## Adjustment of pressure for a prescribed lattice parameter c of TiSiC2 (Cm)

Sought: the pressure that gives TiSiC2 (Cm) a lattice parameter c of 5.5772 Å, within 0.0030 Å. All runs were made with PBE in the unnamed code. No settings other than 0, 1.5, 3 and 6 GPa were considered in the calculations.

At 0 GPa, the first run yields 5.6074 Å. The next run used 1.5 GPa, which gave 5.5922 Å. This setting was chosen on the side indicated by physics, since pressure usually shortens the lattice parameters and the preceding value was too high.

A linear estimate through the last two results gives about 3.0 GPa. The closest available setting, 3 GPa, is used next and yields 5.5774 Å. With 5.5774 Å at 3 GPa, the target is reached. The search required three runs.